We seek the biaxial strain in its plane at which PbO (single layer) attains a minimum direct gap of 2.31 eV to within 0.02 eV, determining it through PBE calculations in VASP 6.6.1. Calculations are available only at 0, +0.75, +1.5 and +3 %, so the answer has to be drawn from these settings.

A calculation at 0 % provides the starting value of 2.50 eV.

A value that is too high at the very end of the range leaves only the settings on one side to be tried, and the search accordingly moved to +1.5 %, where the result was 2.31 eV.

The result is therefore close enough to the target, and the search concluded after two runs.